The mean nearest-neighbour distance of NaLiS2 (P6_3/mmc) is calculated at several values of strain along [1-100] under uniaxial stress with PET-OMAD-S in UPET, until it reaches 2.4195 Å to within 0.0006 Å. The settings open to calculation are limited to -1.6, -0.8, 0, +0.8 and +1.6 %.

A first run at +1.6 % yields 2.4262 Å.

At this stage the result is too high. It is known that stretching a crystal usually moves its atoms apart, so the search moved to 0 %, which gave 2.4249 Å.

The change was in the right direction but insufficient. At -1.6 %, further along, the result is 2.4148 Å.

A straight line through the last two runs reaches the target at about -0.86 %. The nearest available setting is -0.8 %, which gives 2.4197 Å.

That is close enough to the target of 2.4195 Å, and the search stops after four runs.

Each calculation mentioned above appears in the following table, ordered as it was run.

```
strain (%)  mean nearest-neighbour distance (Å)
1.6                                      2.4262
0                                        2.4249
-1.6                                     2.4148
-0.8                                     2.4197
```